The task is to find a crystal with a band gap of 0.85 eV, within 0.20 eV, among 15 crystals that contain scandium. Each candidate is calculated separately with PBE in CP2K. The structures used here come from an earlier relaxation with PBEsol. The following table gives the known mean atomic mass of each candidate.

| candidate | structure | mean atomic mass (u) |
|---|---|---|
| ScAlGaInO6 | R3 | 35 |
| Sc2AlInO6 | R3 | 33 |
| ScH2 | fluorite | 16 |
| ScPO4 | I4_1/amd | 23 |
| La2ScBiO6 | Fm-3m | 63 |
| LaYSc2O6 | P4/mmm | 41 |
| LiScNbS4 | P2/m | 39 |
| Sc4AlInN6 | C2/m | 34 |
| ScAlGa2N4 | P-42m | 33 |
| Sc3AlO6 | R3 | 26 |
| Sc2ZnO4 | R3m | 31 |
| Sc2Nb2CuAu | Cm | 89 |
| Y2ScInN4 | R3m | 49 |
| ScGaB2N4 | P-42m | 24 |
| Sc2AlInN4 | P2/m | 36 |

Among crystals that contain scandium, a higher mean atomic mass has in earlier results mostly gone together with a smaller band gap. The search draws on this tendency.

1. For La2ScBiO6, the first candidate, the calculation yields 0.00 eV.
2. The value lies below the target. A lower mean atomic mass is called for, and Y2ScInN4, at 49 u, gives 0.84 eV.

This lies within the tolerance. This crystal is the one that was sought.